Screening point defects in crystals that contain rhenium by change in volume per atom

Which of 10 point defects in crystals that contain rhenium comes to a change in volume per atom of 1.15 %, within 0.20 %, is found by calculating the candidates one after another with r2SCAN in GPAW 26.7.0. The starting point is the distance to the site's neighbours of each candidate, which earlier calculations have already supplied:

| candidate | crystal structure | defect | mean distance to neighbours (Å) |
|---|---|---|---|
| ReMoTe2S2 | Imm2 | 25% As | 2.6533 |
| Re3MoTe4S4 | R3m | Br-doped, cell of 24 atoms | 2.5156 |
| HfReSi | P-62m | 16.7% Ga | 2.7137 |
| RuRe2B2 | P4/mbm | 25% W | 2.6492 |
| ReMo3 | P4/mmm | 16.7% Ta | 2.7314 |
| BaReO3 | cubic perovskite | 25% Bi | 2.2361 |
| ReW | Cmmm | 25% Mn | 2.6925 |
| ReB2 | P6_3/mmc | 25% Mo | 2.3059 |
| NbReSi | P-62m | 16.7% Ge | 2.5117 |
| Ti2ReB2 | P4/mbm | 25% F | 2.0103 |

Among point defects in crystals that contain rhenium, a larger distance to the site's neighbours has mostly gone together with a smaller change in volume per atom in earlier results, and the search makes use of this.

First in line is Br-doped Re3MoTe4S4, with a result of 0.57 %. To bring the value up toward the target, we take ReB2 with 25% Mo, with a smaller distance to the site's neighbours of 2.3059 Å. Its result is 1.10 %. This result is within the tolerance, and so this crystal is the answer to the search.